Picking from films with (0001) faces by work function

Candidates are 10 films with (0001) faces. Want work function at 4.543 eV, within 0.040 eV. r2SCAN in VASP 6.6.1, one at a time. Each candidate already has a calculated mean nearest-neighbour distance. The values are below.

| candidate | crystal structure | film | mean nearest-neighbour distance (Å) |
|---|---|---|---|
| Ga(0001) | R-3m | 12.3 Å | 2.6172 |
| Zr3N2(0001) | R-3c | 5.2 Å | 2.1033 |
| HfTi3(0001) | P6_3/mmc | 4.7 Å | 2.6838 |
| CrSi2(0001) | P6_422 | 10.5 Å | 2.3963 |
| TaGe2(0001) | P6_222 | 6.7 Å | 2.6259 |
| B(0001) | R-3m | 4.2 Å | 1.7039 |
| Ru(0001) | hcp | 10.7 Å | 2.5904 |
| Al(0001) | P6_3/mmc | 4.7 Å | 2.8081 |
| Al4CoIr2(0001) | R-3m | 13.3 Å | 2.4847 |
| Sc3Al(0001) | P6_3/mmc | 5.0 Å | 2.9688 |

For films with (0001) faces, a larger mean nearest-neighbour distance mostly goes with a smaller work function. That is from earlier results. We use it to pick the next candidate. TaGe2(0001) first. Result: 4.396 eV. This is below the target, so a crystal with a smaller mean nearest-neighbour distance is next: Al4CoIr2(0001), with 2.4847 Å. It gives 4.532 eV. That matches the target of 4.543 eV. This is the crystal we looked for.